We want to find the biaxial strain in the (0001) plane at which W2N (P-31m) has a strain normal to the plane of -1.46 %, to within 0.30 %, using PBE calculations in Quantum ESPRESSO 7.5. Calculations are available only at the following settings: -2, -1, +1 and +2 %.

Starting at -2 %, the result is 3.26 %.

The value so far is too high. Since a crystal that is stretched in a plane usually gets thinner across it, the next setting to try is +1 %, which gives -1.30 %.

The result at +1 %, -1.30 %, is close enough to -1.46 %, so we stop here after two runs.